Screening of crystals of space group I4/mmm for a target maximum zone-centre phonon frequency without LO shift

Which of 11 crystals of space group I4/mmm has a maximum zone-centre phonon frequency without LO shift of 208.2 cm⁻¹ within 20.0 cm⁻¹? To answer this, the maximum zone-centre phonon frequency without LO shift was calculated candidate by candidate using MACE-MPA-0+D3(BJ) in MACE. The bulk modulus of each candidate, taken from earlier calculations, is listed below.

\begin{tabular}{lr}
\hline
candidate & bulk modulus (GPa) \\
\hline
Sr2SiO4 & 139.00 \\
Na4BrCl3 & 23.53 \\
Sr4Sb2O & 44.40 \\
Mg3Zn2Se5 & 73.87 \\
Sc2Al2InN5 & 213.83 \\
La2ZnO4 & 145.05 \\
Ba3Pb2O7 & 89.35 \\
Mg4ZnO5 & 162.80 \\
Cs2RbI3 & 10.37 \\
Ba3Sn2O7 & 117.92 \\
Ba3Lu2O6 & 92.65 \\
\hline
\end{tabular}

Among crystals of space group I4/mmm, a higher bulk modulus has mostly gone with a higher maximum zone-centre phonon frequency without LO shift in earlier results, and the selection was made accordingly.

The first candidate is Ba3Sn2O7, with a maximum zone-centre phonon frequency without LO shift of 599.3 cm⁻¹. This is above the target, so a crystal with a lower bulk modulus was chosen next: Cs2RbI3, whose bulk modulus is 10.37 GPa. It gives 78.4 cm⁻¹. A straight line through the last two points reaches the target at a bulk modulus of about 37.17 GPa. Among the candidates not yet calculated, Sr4Sb2O (44.40 GPa) is closest and yields 281.8 cm⁻¹. The linear estimate from the last two results is a bulk modulus of about 32.09 GPa. The closest remaining candidate is Na4BrCl3, with 23.53 GPa, and it yields 196.6 cm⁻¹. This crystal meets the criterion, and the search stops here.